This search uses LDA in VASP to find the share of O replaced by S at which NaTaO3 (cubic perovskite) reaches a volume per atom of 19.8 Å³ within 0.5 Å³. The available settings are 0, 33.3, 66.7, 83.3 and 100 %. Any answer therefore has to be one of these values.

At 100 %, the starting point, the calculation yields 21.5 Å³.
We started at the edge of the range of settings. That result was too high, which left only the settings on one side as candidates. Of these, 83.3 % came next, with a result of 19.6 Å³.
That is close enough to the target of 19.8 Å³, and no further runs were needed. In total the search took two runs.
If we interpolate between the runs, the setting for exactly 19.8 Å³ comes out at about 85.1 %.